Our task is to find a crystal. It should have a band gap of 2.677 eV, within 0.100 eV. The candidates are 9 crystals of space group P2_1, and we calculate them one by one with PBE in GPAW. All structures had been relaxed in advance. That relaxation used PBEsol, a different method. Each candidate has a known mean atomic mass. The following table lists them.

| candidate | mean atomic mass (u) |
|---|---|
| Pd2SiGe | 78.4 |
| Pt2Bi3P | 174.7 |
| ZrHfTi2O8 | 41.1 |
| Mg2SiGeN4 | 25.7 |
| Na5AlSe2S2 | 36.4 |
| Ni2SiGe | 54.5 |
| Pt2SiGe | 122.7 |
| LuNbO4 | 55.3 |
| Li2H2SeO5 | 17.5 |

Here is a useful pattern from earlier results. Among crystals of space group P2_1, the band gap is mostly smaller when the mean atomic mass is higher. This guides the search.

We start with Pt2Bi3P. The calculation gives 0.000 eV.

The result is below what we want. We turn to Pd2SiGe, which has a lower mean atomic mass of 78.4 u. Its calculation gives 0.000 eV.

The target is higher than this. We move to a crystal with a lower mean atomic mass. That is Li2H2SeO5, at 17.5 u. The result is 4.309 eV.

A straight line through the last two results puts the target at a mean atomic mass of about 40.6 u. Of the remaining candidates, ZrHfTi2O8 comes nearest (41.1 u), and it gives 2.670 eV.

This is the crystal we were looking for. The search stops here.